A hunt through crystals that contain germanium for a target band gap

We are looking for a crystal with a band gap of 2.3 eV, within 0.2 eV, among 12 crystals that contain germanium. The band gap of each candidate is calculated with HSE06@PBE in GPAW 26.7.0, one by one. Before these calculations, the structures had been relaxed with PBE. What we already know is the mean atomic mass of each crystal:

| candidate | mean atomic mass (u) |
|---|---|
| Y2GeSnO7 (Cm) | 43.74 |
| CaSiGe2S5 (Cm) | 41.52 |
| Si3Ge4Sn (I-42m) | 61.69 |
| SiGePbN4 (Pm) | 51.99 |
| GeSiC2 (P3m1) | 31.18 |
| GeSn5N8 (I-4) | 55.59 |
| BeGeAs2 (I-42d) | 57.87 |
| Ge2SnO6 (C2) | 40.00 |
| ZnGeO3 (R32) | 37.20 |
| HfSiGe2O8 (P3) | 39.99 |
| SiGeSnN4 (P2_1/m) | 39.35 |
| Zr2HfGeO8 (P-4m2) | 46.80 |

For crystals that contain germanium, earlier results show that mean atomic mass and band gap tend to move in opposite directions: a higher mean atomic mass mostly means a smaller band gap. We use this to pick the next candidate.

The first candidate is HfSiGe2O8, with a band gap of 5.4 eV. That is too high, so the next pick has a higher mean atomic mass: BeGeAs2, at 57.87 u. It gives 1.2 eV. Drawing a straight line through the last two points suggests a mean atomic mass of roughly 53.19 u. The nearest remaining candidate is SiGePbN4 (51.99 u), which gives 1.5 eV. That falls short of the target, which points to a lower mean atomic mass. The choice is Zr2HfGeO8, with a mean atomic mass of 46.80 u, and it comes out at 2.3 eV. That matches the target of 2.3 eV, so this crystal is the one the search was after.